**Which of the crystals of four elements has the wanted mean nearest-neighbour distance**

There are 9 crystals of four elements to choose from. We want one with a mean nearest-neighbour distance of 2.4778 Å, give or take 0.0200 Å. We calculate one candidate at a time with PBE in VASP.

Below is the known mean atomic mass for each candidate.

```
candidate,structure,mean atomic mass (u)
Cd8Te3Se3S2,Pmm2,99
MnAlNiSn,F-43m,65
Zr4CoNi3Si4,Pm,59
Ca2ZrTeO6,C2/m,39
Sn3PbTe2Se2,I4/mmm,122
Na2LiBiO4,P-6m2,41
In4TeSe2S,Cm,97
PdPt3Si3Ge,Pm,106
Sr3Zr2NbO9,P4/mmm,45
```

Earlier results for crystals of four elements show a trend. Those with a higher mean atomic mass mostly have a larger mean nearest-neighbour distance. I used this to choose the next candidate.

The search begins with Na2LiBiO4. Its mean nearest-neighbour distance is 2.1748 Å. Since the result is too low, we look for a higher mean atomic mass. MnAlNiSn has 65 u. Its result is 2.7333 Å. Fitting a straight line to the last two results, we expect the target at a mean atomic mass of about 54 u. The best match left is Zr4CoNi3Si4, with 59 u. This gives 2.4776 Å. This is within the tolerance. So this crystal is the one, found after three runs.